A target elastic constant C11 among crystals that contain aluminium

There are 13 candidates, all crystals that contain aluminium. The goal is an elastic constant C11 of 268.1 GPa, with a tolerance of 10.0 GPa. Calculations use vdW-DF-C09 in SIESTA, one crystal at a time. Each candidate has a volume per atom from earlier calculations. These are listed below.

| candidate | volume per atom (Å³) |
|---|---|
| MnAlCoSi (F-43m) | 11.1 |
| ScAlBi2O6 (R3) | 13.2 |
| AlGaSe5 (I-4) | 24.2 |
| Al2PN (R3m) | 15.3 |
| ScAlIn2O6 (R3) | 11.5 |
| MgAlAg2 (Heusler) | 16.9 |
| GaAlAs2 (R3m) | 23.3 |
| AlN (P-6m2) | 11.3 |
| Al2Ru (I4/mmm) | 13.9 |
| GaAlSb2 (R3m) | 29.5 |
| AlPSe4 (I-4) | 25.4 |
| AlP (wurtzite) | 20.9 |
| Al2TeSe (R3m) | 28.0 |

The choice is guided by earlier results for crystals that contain aluminium. There, a larger volume per atom usually means a lower elastic constant C11.

The search starts with Al2PN. The result is 181.0 GPa. This undershoots. The search turns to MnAlCoSi, whose volume per atom is smaller at 11.1 Å³. The result is 351.4 GPa. Fitting a straight line to the last two points gives a volume per atom of about 13.2 Å³. ScAlBi2O6, at 13.2 Å³, is the nearest match left. It yields 265.7 GPa. This is the crystal that was looked for. The search took three runs.